# Locating the pressure at which AlB2SbP2 (P3m1) attains a given minimum direct gap

Using GPAW with HSE06@PBE, we determine the pressure at which the minimum direct gap of AlB2SbP2 (P3m1) comes to 1.35 eV, allowing a tolerance of 0.01 eV. Prior to these calculations, the structures were relaxed with PBE. Runs are limited to 0, 2.5, 5 and 10 GPa, and no intermediate settings are available.

The initial calculation at 0 GPa yields 1.27 eV.

A value that is too low at the outermost setting leaves only one direction for the search. The next run therefore used 2.5 GPa, and the value obtained was 1.35 eV.

This value, 1.35 eV at 2.5 GPa, meets the target of 1.35 eV, so two runs were sufficient.